The electron affinity of InTe (single layer) should come to 3.87 eV (tolerance 0.02 eV). The biaxial strain in its plane is varied, and each setting is calculated with HSE06 in VASP. Structures used here were first relaxed at the PBE level. We can set up runs at 0, +0.5, +1 and +2 % and at no other setting.

At +2 % the result is 4.13 eV.
With the first run at the end of the range and the result too high, the search can only go one way. +0.5 % comes next and gives 3.90 eV.
Not yet at the target, though the trend is right. At 0 % the result is 3.82 eV.
Result: no setting found. The target, 3.87 eV, lies between what 0 % and +0.5 % give. These two are neighbours and both fall outside the tolerance. Of the two, +0.5 % is closer, at 3.90 eV. A linear estimate places the target near +0.31 %.